For K4ZnP2 (R-3m) we set out to find the biaxial strain in the (0001) plane at which its volume per atom reaches 33.9 Å³, within 0.1 Å³, by calculation with PBE in SIESTA 5.4.2. Our runs are restricted to -0.5, 0, +0.5 and +1 %, which means any answer must come from among these points.

Our starting point was 0 %, where the calculation gave 34.1 Å³.

Since stretching a crystal usually gives it more volume, and the value found so far was too high, the search shifted to −0.5 %, where the result was 33.9 Å³. This lies within the tolerance, so the search ended here after two runs.